Among 16 crystals of space group P3m1, a crystal with a minimum direct gap of 3.420 eV ± 0.100 eV is sought. Candidates are calculated one by one with HSEsol in VASP 6.6.1. The calculations used structures previously relaxed with PBEsol. The following table gives the mean atomic mass, known beforehand, for every candidate.

| candidate | mean atomic mass (u) |
|---|---|
| YScN2 | 40.5 |
| Si3SnC4 | 31.4 |
| MgZn3S4 | 43.6 |
| Si3GeC4 | 25.6 |
| MgZn3SeS3 | 49.4 |
| CdHg2Te3 | 149.4 |
| TiSi2C3 | 23.3 |
| Ga5BAs6 | 67.4 |
| HgPb2SeS2 | 126.3 |
| Al3InN4 | 31.5 |
| CdPbSeS | 107.7 |
| GaIn2P3 | 65.4 |
| Ga3As2P | 65.0 |
| ScBN2 | 20.9 |
| Si3PbC4 | 42.4 |
| MgHg2SeS2 | 94.8 |

Trend for crystals of space group P3m1 from earlier results: higher mean atomic mass, mostly smaller minimum direct gap. The search follows this trend.

1. First, Si3GeC4 is calculated, giving 4.266 eV.
2. Too high. Moving to a higher mean atomic mass, MgZn3SeS3 (49.4 u) is calculated next and gives 2.921 eV.
3. The straight line through the two latest results reaches the target near a mean atomic mass of 40.6 u. The nearest candidate left is YScN2, at 40.5 u, which gives 2.806 eV.
4. For YScN2 the value departs from the target despite its mean atomic mass. Factors other than mean atomic mass play a role, and the search goes on. Since the result falls short of the target, the search turns to Si3SnC4, whose mean atomic mass is lower, at 31.4 u. Its result is 3.518 eV.

This crystal satisfies the tolerance for the target value 3.420 eV, which ends the search after four runs.